To find the thickness of a film with (0001) faces at which the electron affinity of Al2O3 (R-3c) comes to 1.517 eV, give or take 0.008 eV, I did a series of RPBE runs in GPAW. Structure relaxation was done earlier with PBEsol, and I kept those structures here. The only settings available for runs are 4.3, 8.7, 13 and 17.4 Å.

At 13 Å the result is 1.532 eV.

The value is above the target. To see which direction lowers it, I ran 17.4 Å next and got 1.513 eV.

This meets the target of 1.517 eV within the tolerance, and I stopped after two runs.